We searched 12 crystals of space group Fm-3m for one with a shear modulus of 91.9 GPa, within 4.0 GPa, calculating the shear modulus of each candidate in turn with PBEsol in GPAW 26.7.0.

We started from the volume per atom of the candidates, which earlier calculations had already provided, as given below.

| candidate | volume per atom (Å³) |
|---|---|
| Cs2SnCl6 | 30.59 |
| Rb2SnCl6 | 28.35 |
| Ca2NbAlO6 | 11.24 |
| Li8I7Cl | 24.81 |
| K2SnCl6 | 27.11 |
| BaSn2PbO6 | 13.73 |
| SrTi2PbO6 | 11.97 |
| Sr2SnPbO6 | 14.16 |
| Ba2TiNbO6 | 13.08 |
| Cd6Mo | 20.71 |
| Nb3Mo | 16.80 |
| Rb2KAlF6 | 16.24 |

We used a trend seen in earlier results for crystals of space group Fm-3m: a larger volume per atom mostly went with a lower shear modulus.

The first candidate was Nb3Mo, whose shear modulus came out at 38.2 GPa.

The result was below the target, and we moved to a smaller volume per atom with Ca2NbAlO6 (11.24 Å³), which gave 108.6 GPa.

A straight line through the last two results put the target at a volume per atom of about 12.56 Å³. Of the candidates left, Ba2TiNbO6 came nearest, at 13.08 Å³, and it gave 107.3 GPa.

Because the last result was too high, Rb2KAlF6, with a larger volume per atom of 16.24 Å³, was calculated next and gave 19.8 GPa.

The last two results, joined by a straight line, suggested a volume per atom of about 13.64 Å³. The next run was therefore for BaSn2PbO6, at 13.73 Å³, and gave 93.0 GPa.

This was the crystal we had been looking for, and the search ended there.